Finding the share of Al replaced by In for a target lattice parameter a in Al4GaSb5 (Imm2)

We look for the share of Al replaced by In that brings the lattice parameter a of Al4GaSb5 (Imm2) to 4.3621 Å (tolerance 0.0100 Å), calculating with PBEsol in VASP. Runs are restricted to 0, 25, 50, 75 and 100 %, and no other settings can be requested.

The first run, at 100 %, gives 4.5557 Å. 75 % is tried next and gives 4.5034 Å. It was the only direction left, because the first run used an extreme setting and its value was too high.

A linear estimate from the last two points puts the target near 7 %. We run at 0 %, the closest setting, and get 4.3599 Å. This meets the target of 4.3621 Å within tolerance, and the search ends after three runs in total.